Matching the formation energy to a target across crystals of the Cu3Au type that contain palladium

One of 10 crystals of the Cu3Au type that contain palladium is wanted whose formation energy is −0.925 eV/atom within 0.040 eV/atom. The formation energy comes from SevenNet-0 runs in SevenNet, one crystal per run.

Previous calculations provide the mean nearest-neighbour distance for each candidate, shown in the table.

| candidate | mean nearest-neighbour distance (Å) |
|---|---|
| Pd3Pt | 2.80 |
| NiPd3 | 2.73 |
| MgPd3 | 2.81 |
| ScPd3 | 2.84 |
| LuPd3 | 2.89 |
| Co3Pd | 2.58 |
| Fe3Pd | 2.64 |
| LaPd3 | 2.99 |
| PdPt3 | 2.81 |
| TiPd3 | 2.78 |

The mean nearest-neighbour distance serves as a guide here, since earlier results for crystals of the Cu3Au type that contain palladium show that a larger mean nearest-neighbour distance mostly comes with a lower formation energy. The first candidate is MgPd3, with a formation energy of −0.491 eV/atom. The value exceeds the target, so the next candidate has a larger mean nearest-neighbour distance. LuPd3, at 2.89 Å, gives −0.939 eV/atom. It meets the target −0.925 eV/atom, and the search ends with this crystal.